**Tuning the maximum zone-centre vibration frequency of BN (wurtzite) through the share of N replaced by P**

The aim of this part of the work was to locate the share of N replaced by P for which the maximum zone-centre vibration frequency of BN (wurtzite) equals 1074.02 cm⁻¹ within a tolerance of 20.00 cm⁻¹. The calculations were carried out with PBEsol in the unnamed plane-wave code. Since runs are possible only at 0, 16.7, 66.7, 83.3 and 100 %, the answer is restricted to these values.

An initial calculation at 0 % yields 1116.85 cm⁻¹. With the first run at the edge of the range giving too high a value, the search could continue in one direction only, and the run at 66.7 % then gave 945.45 cm⁻¹. A straight line through the last two results reaches the target at about 17 %. The nearest available setting is 16.7 %, which gives 1063.83 cm⁻¹. This is close enough to the target of 1074.02 cm⁻¹ to fall within the tolerance, which ended the search.